Calculations with CP2K, using optB88-vdW, are employed to determine the strain along [0001] under uniaxial stress at which the minimum direct gap of Al2GaB2N5 (R3m) equals 3.97 eV to within 0.02 eV. The geometries used here are those obtained from an earlier relaxation with PBE. Calculations are, however, available only at -3.6, -2.4, -1.2 and 0 %, so the answer must be drawn from these settings alone.

The first run, at 0 %, gives 3.50 eV. -2.4 % is taken next, because the first run, made at the outermost setting, returned a value that was too low and so left only one direction open. The value at -2.4 % is 3.84 eV. On a linear estimate, the target should be met at approximately -3.3 %. The closest setting on offer is -3.6 %, and there the result is 3.97 eV. The target of 3.97 eV is thereby met to within the tolerance, and the search stops here.